## Crystals of space group Fm-3m that contain platinum: locating a crystal with a chosen longitudinal speed of sound

We look among 9 crystals of space group Fm-3m that contain platinum for one with a longitudinal speed of sound of 5.772 km/s, within 0.010 km/s. The longitudinal speed of sound is calculated for one candidate at a time, with PBEsol in the unnamed code.

The known mean atomic masses of the candidates are as follows.

\begin{tabular}{lr}
\hline
candidate & mean atomic mass (u) \\
\hline
Pt7Sn & 185.5 \\
LiPt7 & 171.6 \\
FeNi6Pt & 75.4 \\
AuPt7 & 195.3 \\
AgPt7 & 184.2 \\
AlPt7 & 174.1 \\
CuPt7 & 178.6 \\
CoPt7 & 178.1 \\
Pt7Sb & 185.9 \\
\hline
\end{tabular}

This trend holds for crystals of space group Fm-3m that contain platinum in earlier results: a higher mean atomic mass mostly means a lower longitudinal speed of sound. It guides the next choice.

A first calculation, for LiPt7, gives 4.415 km/s.

Below the target, the search moves to a lower mean atomic mass and takes FeNi6Pt (75.4 u). This gives 5.777 km/s.

The result is close enough to 5.772 km/s, so this is the crystal looked for.